For Pb2SeS (Cm), we want the share of S replaced by Te at which its lattice parameter c equals 10.3591 Å within 0.0200 Å. Runs with revTPSS in VASP settle this. The settings available for the runs were 0, 33.3, 66.7 and 100 %, and no others.

Our first run is at 100 %, and it comes out at 10.8212 Å. Our first run used the outermost setting there is, and the value it gave is too high. That leaves just one side to explore, so we move on to 66.7 %, which yields 10.7617 Å. The last step went the right way but not far enough, so we go further, to 33.3 %. It gives 10.4916 Å. The step helped but fell short, so we push on to 0 %. The result is 10.3645 Å. With this result inside the tolerance, we can stop the search.

To keep track of them, the runs are listed here in the same order in which they were done.

```
share replaced (%)	c (Å)
100	10.8212
66.7	10.7617
33.3	10.4916
0	10.3645
```